Here the task is to find, among 10 crystals that contain niobium, a crystal with a density of states near the Fermi level of 1.026 states/eV per atom, within 0.020 states/eV per atom. The density of states near the Fermi level is calculated in GPAW 26.7.0 with PBEsol, candidate by candidate. The volume per atom of every candidate is known from previous calculations and is collected in the following table.

```
candidate	structure	volume per atom (Å³)
Hf2Nb3SiCN3	Imm2	12.2
TaNbO4	Cmmm	11.7
TiNbSiGe	Pmmm	15.5
TiTa2NbC4	Cm	10.7
TiNbCu2	P4mm	14.3
Nb5Se2S2	C2/m	17.4
BaNbO3	cubic perovskite	13.5
NbP	zinc blende	21.1
TaNb3W4	Cmmm	16.5
Nb2FeRu	P4/mmm	14.8
```

The choice of candidates rests on earlier results for crystals that contain niobium: in these, a larger volume per atom usually comes with a higher density of states near the Fermi level. Nb5Se2S2 is taken first, with a result of 0.531 states/eV per atom. Since the value is too low, NbP is chosen next for its larger volume per atom of 21.1 Å³. It yields 1.022 states/eV per atom. The result agrees with 1.026 states/eV per atom within the tolerance, which identifies this crystal as the one sought.